This search determines which of 8 crystals that contain indium reaches an effective hole mass of 0.36 mₑ within 0.01 mₑ. The effective hole mass is obtained with r2SCAN+D4 in VASP, for one candidate per run. Atomic positions and cell parameters were taken from a preceding r2SCAN+D3(BJ) relaxation.

For each candidate, the minimum direct gap from earlier calculations is as follows.

| candidate | structure | minimum direct gap (eV) |
|---|---|---|
| InSbS | C2/m | 1.6 |
| In6Se5S | Cm | 0.9 |
| Ga5In3Se6S2 | P3m1 | 1.2 |
| GaInSeS | Cm | 2.0 |
| Ga3In3Te2Se4 | Cm | 0.9 |
| In4SeS3 | P1 | 1.9 |
| In4TeSeS2 | Cm | 1.0 |
| GaIn3Se3S | Cm | 0.9 |

In earlier results for crystals that contain indium, crystals with a larger minimum direct gap mostly also had a larger effective hole mass, and this is used to direct the search.

The search begins with In4SeS3, which gives 0.38 mₑ. To lower the result, Ga5In3Se6S2 is chosen, whose minimum direct gap is smaller (1.2 eV). Its value is 0.35 mₑ. This crystal meets the criterion, which concludes the search.